### The Debye temperature of crystals of three elements and the closest match to a target

A Debye temperature of 592.7 K, within 20.0 K, is the target for a search among 12 crystals of three elements. The calculations use PET-OMat-S in UPET 0.3.1, one candidate after another.

Earlier calculations give the volume per atom of each candidate:

<table>
<tr><th>candidate</th><th>structure</th><th>volume per atom (Å³)</th></tr>
<tr><td>Ti5SnN6</td><td>C2/m</td><td>10.180</td></tr>
<tr><td>Co2Ni5Pt</td><td>I4/mmm</td><td>11.526</td></tr>
<tr><td>TaNbN2</td><td>Fdd2</td><td>11.035</td></tr>
<tr><td>TaNb3N4</td><td>C2/c</td><td>10.885</td></tr>
<tr><td>ZnGeN2</td><td>I-42d</td><td>11.721</td></tr>
<tr><td>MgZnSe2</td><td>P3m1</td><td>25.312</td></tr>
<tr><td>Ta2Nb3N5</td><td>C2</td><td>11.050</td></tr>
<tr><td>CrFeB8</td><td>C2/m</td><td>7.351</td></tr>
<tr><td>Ta2CuRu</td><td>P4mm</td><td>15.612</td></tr>
<tr><td>CdSnSb2</td><td>P3m1</td><td>36.492</td></tr>
<tr><td>Ti2AlCu</td><td>Pmmm</td><td>15.199</td></tr>
<tr><td>TiSnO4</td><td>P-42_1m</td><td>11.668</td></tr>
</table>

The search is guided by a trend seen in earlier results for crystals of three elements: where the volume per atom is larger, the Debye temperature is mostly lower. First comes Ta2CuRu. Its Debye temperature is 307.0 K. The result is too low. A crystal with a smaller volume per atom follows, CrFeB8 at 7.351 Å³, and gives 1178.6 K. The last two results, joined by a straight line, call for a volume per atom near 12.904 Å³. Among those left, ZnGeN2 (11.721 Å³) is closest. It gives 584.4 K. This is the crystal that was looked for, and the search stops here.